### Which share of Y replaced by Lu gives Y2O3 (R-3c) the wanted lattice parameter a

Runs with MACE-MPA-0+D3(BJ) in MACE determine at which share of Y replaced by Lu the lattice parameter a of Y2O3 (R-3c) equals 5.71 Å, within 0.01 Å. For this question, the workflow performs runs at 0, 25, 50, 75 and 100 % and at no intermediate setting.

The first run, at 75 %, gives 5.64 Å. This is too low, and one run does not show which way to move, so the second run goes to 100 %. It gives 5.59 Å.

From a linear estimate on the last two points, the target lies at about 40 %. The run at the nearest setting, 50 %, gives 5.69 Å. The direction is right, the step too small. A run further on, at 25 %, yields 5.74 Å. The target of 5.71 Å lies between the results for 25 % and 50 %, which are neighbouring settings, but neither result falls within the tolerance. The closest is 50 %, with 5.69 Å. A straight line between the two results reaches the target at about 40 %.